Tuning the lattice parameter b of MgZn4O5 (Cm) by share of Zn replaced by Cd

I want the share of Zn replaced by Cd at which the lattice parameter b of MgZn4O5 (Cm) reaches 3.4755 Å, within 0.0100 Å. I calculate it with SevenNet-0 in SevenNet. The available settings are 0, 25, 50, 75 and 100 %, and nothing in between.

I begin with 100 % and get 3.5519 Å. I started at one end of the available settings and the value was too high. Every remaining setting lies on one side. With 75 % the value is 3.4719 Å. This result is within the tolerance, so no further runs are needed. Interpolating between runs, I expect exactly 3.4755 Å at about 76.1 %.